For AlGa3O6 (R3), the strain along [1-100] under uniaxial stress is sought at which its band gap comes to 3.33 eV, within 0.01 eV, by means of PBEsol calculations performed with VASP. Calculations are available only at -2.4, -1.2, 0, +1.2 and +2.4 %, so the answer can be given only in terms of these settings.

The first run, at 0 %, gives 3.29 eV.

With the value too low and only one point available, it is unclear which way the setting should move, so a further run is made at +1.2 %, where the result is 3.22 eV.

A straight line through the last two runs reaches the target at about -0.7 %. The nearest available setting is -1.2 %, which gives 3.33 eV.

This lies within the tolerance of the target, and the search therefore ends here.